Which pressure brings the density of MgGe2SnO4 (I4mm) to 5.036 g/cm³, give or take 0.007 g/cm³? The answer comes from LDA calculations in SIESTA 5.4.2. No values are stored for settings other than 0, 0.5, 1, 1.5 and 2 GPa.

Starting at 0 GPa gives a value of 4.955 g/cm³. It is known that pressure raises the density. With the current value too low, the next setting is 0.5 GPa, and it gives 4.994 g/cm³.

The last two runs, joined by a straight line, point to about 1.04 GPa. The nearest setting available is 1 GPa, and it gives 5.031 g/cm³. This is within the tolerance, so the search ends here.